The task is to find which of 11 crystals that contain tin has a band gap of 0.48 eV, within 0.10 eV. The band gap is calculated for one candidate at a time with r2SCAN in VASP.

Earlier calculations provide the volume per atom for every candidate, as given in the following table.

| candidate | structure | volume per atom (Å³) |
|---|---|---|
| Ba4Hf2TiSnO12 | I4/mmm | 13.952 |
| HfZn4SnO8 | P2/m | 11.637 |
| Si14GeSn | P-42m | 21.068 |
| SnSeS | Cc | 30.714 |
| Ge3Sn | P6_3mc | 25.827 |
| Na2CdSn | P6_3/mmc | 27.084 |
| Sn2SeS | P4/nmm | 27.746 |
| Si7Sn | P-43m | 21.695 |
| Sr3Zr2SnO9 | Cmmm | 14.016 |
| Hf2SiSnO8 | Immm | 11.092 |
| Li2MnSnS4 | Pc | 22.051 |

In earlier work on crystals that contain tin, crystals with a larger volume per atom have mostly shown a smaller band gap. The next candidate is chosen with this in mind.

Starting with Ba4Hf2TiSnO12, the result was 3.36 eV. The value lies above the target. The next calculation was for Na2CdSn, which has a larger volume per atom (27.084 Å³), and the result was 0.00 eV. A linear estimate from the last two results placed the target at a volume per atom of about 25.208 Å³. The nearest candidate left was Ge3Sn (25.827 Å³), which gave 0.00 eV. The result falls short of the target. The next candidate is therefore Si7Sn, whose volume per atom is smaller at 21.695 Å³. Its result was 0.39 eV. The result matches the target of 0.48 eV, so this is the crystal that was looked for. The search took four runs.